This search goes through 11 crystals of three elements to find one with a minimum direct gap of 0.438 eV, within 0.100 eV. The minimum direct gap is calculated with AM05 in SIESTA 5.4.2, one candidate at a time. From earlier calculations we already know the volume per atom of each candidate. The table lists them.

| candidate | structure | volume per atom (Å³) |
|---|---|---|
| PbTiO3 | cubic perovskite | 12.19 |
| KMgBi | P4/nmm | 33.68 |
| AlGa5As6 | P3m1 | 23.16 |
| CaGeN2 | R-3m | 17.59 |
| ScTaO4 | C2/m | 13.62 |
| MgSnS3 | Cm | 22.33 |
| MgSnO2 | P4/nmm | 13.97 |
| BaGa2Te4 | Cccm | 35.18 |
| Pb2TeSe | R3m | 41.83 |
| Ca3ZnO4 | Cmmm | 12.68 |
| LuBO3 | R-3c | 11.26 |

Earlier results for crystals of three elements show that those with a larger volume per atom mostly have a smaller minimum direct gap. We can use this to guide the choice.

To start, we calculate CaGeN2 and obtain 1.799 eV. Because the result is too high, we choose MgSnS3, whose volume per atom of 22.33 Å³ is larger. Its result is 0.735 eV. Using a straight line through the two latest results, the estimate is a volume per atom of about 23.65 Å³. Of the candidates left, AlGa5As6 (23.16 Å³) is closest, and its result is 0.569 eV. The value lies above the target. A crystal with a larger volume per atom is therefore next: KMgBi, whose volume per atom is 33.68 Å³. It gives 0.458 eV. Here we have found the crystal we wanted, after four runs.